This section looks for the pressure at which TaNi2 (I4/mmm) has a volume per atom of 12.13 Å³. A deviation of 0.04 Å³ is allowed. The calculations use PET-MAD-S 1.6 in UPET. We were limited to runs at 0, 5, 10 and 15 GPa.

The search begins at 0 GPa. Here the result is 12.92 Å³. So far the result is too high. Since pressure lowers the volume per atom, the next setting should be 5 GPa. The run with 5 GPa gives 12.62 Å³. A linear estimate from the last two runs puts the target near 13.2 GPa. The closest setting I can use is 15 GPa. The result there is 12.11 Å³. This result is within the tolerance of the target. The search ends here.